Search for the strain along [010] under uniaxial stress at which NiPt7Si7Ge (Pm) reaches a given density

The search looks for the strain along [010] under uniaxial stress that brings the density of NiPt7Si7Ge (Pm) to 11.654 g/cm³ within 0.005 g/cm³, using PET-OMat-S calculations in UPET. Each run must use one of the following settings: -2.4, -1.2, 0, +1.2 and +2.4 %.

A first run at 0 % yields 11.611 g/cm³. The current value is too low. Since stretching a crystal usually lowers its density, the next run uses −2.4 %, which gives 11.657 g/cm³. The result lies within the tolerance of the target, and the search stops after two runs. By interpolation, the setting for exactly 11.654 g/cm³ is about −2.24 %.